Searching among crystals that contain sulfur for a wanted minimum direct gap

Here we search 10 crystals that contain sulfur for one with a minimum direct gap of 1.39 eV, with a tolerance of 0.06 eV. Each step is a PBEsol calculation in SIESTA for a single candidate. The geometry of each crystal comes from an earlier relaxation with HSE06, a separate method. Each candidate's mean atomic mass is known in advance and appears in the table.

<table>
<tr><th>candidate</th><th>mean atomic mass (u)</th></tr>
<tr><td>GaInCu2S4 (I-42m)</td><td>55.0</td></tr>
<tr><td>ScInS2 (P6_3/mmc)</td><td>56.0</td></tr>
<tr><td>RhSbS (P2_13)</td><td>85.6</td></tr>
<tr><td>Zr2Hf2SeS7 (Cm)</td><td>70.2</td></tr>
<tr><td>ZrSnS4 (P-4m2)</td><td>56.4</td></tr>
<tr><td>InAg2BS4 (I-4)</td><td>58.7</td></tr>
<tr><td>Cu2SiS3 (Cmc2_1)</td><td>41.9</td></tr>
<tr><td>GaAg2BS4 (I-4)</td><td>53.1</td></tr>
<tr><td>MgZn2CdS4 (I-42m)</td><td>49.5</td></tr>
<tr><td>ScAgSeS (R3m)</td><td>66.0</td></tr>
</table>

When we look at earlier results for crystals that contain sulfur, a higher mean atomic mass tends to go with a smaller minimum direct gap. That gives us a sensible way to choose.

Starting with ZrSnS4, we get a minimum direct gap of 0.84 eV. To bring the value up toward the target, we try Cu2SiS3, with a lower mean atomic mass of 41.9 u. The result is 1.66 eV. If the mean atomic mass and the result were linked by a straight line, the target would sit at about 46.7 u. We choose MgZn2CdS4, whose mean atomic mass of 49.5 u is closest, and get 2.10 eV. With MgZn2CdS4, the search moved away from the target despite the rule of thumb. The mean atomic mass does not decide everything, and we continue. To bring the value down toward the target, we try ScInS2, with a higher mean atomic mass of 56.0 u. The result is 1.38 eV. This lies within the tolerance, so the search ends with this crystal.